Using UPET with PET-OMat-S, the maximum zone-centre phonon frequency without LO shift is calculated for candidates from 10 crystals of space group R-3m, one at a time, until one reaches 513 cm⁻¹ within 20 cm⁻¹. The candidates, with their previously known mean atomic masses, are these:

```json
[
  {"candidate": "B6P", "mean atomic mass (u)": 13.7},
  {"candidate": "YGaN2", "mean atomic mass (u)": 46.7},
  {"candidate": "VCr4N5", "mean atomic mass (u)": 32.9},
  {"candidate": "GaIn4Sb4As", "mean atomic mass (u)": 109.1},
  {"candidate": "CrFeCu4Ge2", "mean atomic mass (u)": 63.4},
  {"candidate": "Zr2Hf2TiN5", "mean atomic mass (u)": 65.7},
  {"candidate": "CoCu5", "mean atomic mass (u)": 62.8},
  {"candidate": "Cs4PBr", "mean atomic mass (u)": 107.1},
  {"candidate": "Li3AlNi3O8", "mean atomic mass (u)": 23.5},
  {"candidate": "FeCu", "mean atomic mass (u)": 59.7}
]
```

The choice is guided by earlier results for crystals of space group R-3m, in which a higher mean atomic mass usually accompanies a lower maximum zone-centre phonon frequency without LO shift.

The search starts with CoCu5, which gives 257 cm⁻¹.

The result lies below the target. The next choice, VCr4N5, has a lower mean atomic mass of 32.9 u and gives 590 cm⁻¹.

A straight line through the two most recent results gives an estimated mean atomic mass of 39.8 u for the target. YGaN2, whose mean atomic mass of 46.7 u is the nearest available, gives 558 cm⁻¹.

Since the result is above the target, FeCu is chosen next for its higher mean atomic mass of 59.7 u. Its result is 269 cm⁻¹.

No crystal meeting the requirement was identified. The results gathered so far, together with the selection rule, indicate a mean atomic mass in the range 46.7 u to 59.7 u. There is no untried candidate in that range. Of the crystals examined, YGaN2 came nearest, at 558 cm⁻¹.